### Picking a crystal from the crystals of space group I4mm by its transverse speed of sound

I am searching 14 crystals of space group I4mm for a transverse speed of sound of 1.489 km/s, within 0.100 km/s, calculating one candidate at a time with PET-OMat-S in UPET.

I collected the mean nearest-neighbour distance of the candidates from earlier calculations:

\begin{tabular}{lr}
\hline
candidate & mean nearest-neighbour distance (Å) \\
\hline
SrZn3Ga & 2.75 \\
Sr4H4Br3Cl & 2.73 \\
Fe2Ni2Ru & 2.52 \\
YCdPt & 2.95 \\
Cs2SnICl5 & 2.83 \\
HfTiSnN3 & 2.22 \\
Zr2NbCN2 & 2.25 \\
FeCoPt & 2.51 \\
WSiGe & 2.65 \\
Ni6SbSe2 & 2.42 \\
SrPtSn3 & 2.85 \\
NbWMoSi6 & 2.63 \\
HfTiCrN3 & 2.06 \\
HfTi2C2N & 2.13 \\
\hline
\end{tabular}

I go by a trend among crystals of space group I4mm: a larger mean nearest-neighbour distance usually comes with a lower transverse speed of sound.

1. First run: FeCoPt, with a transverse speed of sound of 1.735 km/s.
2. The result is above the target, so I picked Fe2Ni2Ru, with a larger mean nearest-neighbour distance of 2.52 Å. Result: 2.972 km/s.
3. Against the rule of thumb, Fe2Ni2Ru took the result further from the target, which shows the mean nearest-neighbour distance is not all that matters. To bring the value down I chose SrPtSn3, whose mean nearest-neighbour distance of 2.85 Å is larger. Its result is 1.482 km/s.

Good enough: this crystal meets the target, and it took three runs.